I looked for the strain along [100] under uniaxial stress at which CoIr3Ru2 (Amm2) has a transverse strain of 0.455 %, within 0.080 %. The runs used SevenNet-0 in SevenNet. The calculations can only be done at -2, -1, +1 and +2 %, so those are the values to pick from.

The starting point was -2 %, which gave 0.826 %.
The value is too high. From physics, a crystal that is stretched in one direction usually shrinks across it. So the next run uses -1 %. The result is 0.402 %.
This lies within the tolerance of the target. The search took two runs.
Between the runs, an interpolation puts exactly 0.455 % near -1.12 %.